## In search of the right number of layers: the minimum direct gap of CdCl2 (R-3m)

At which number of layers does the minimum direct gap of CdCl2 (R-3m) reach 4.7 eV, within 0.1 eV? Calculations with r2SCAN+D3(BJ) in GPAW 26.7.0 are used to answer this question. Within this study, a crystal can be computed at 1, 2, 3 and 5 layers only.

An initial run is made at 3 layers, and it gives 4.4 eV.

The result is too low. To learn which way the value moves, a second calculation is made at 1 layer, which returns 4.7 eV. The value is acceptably close to 4.7 eV, and no further runs are required.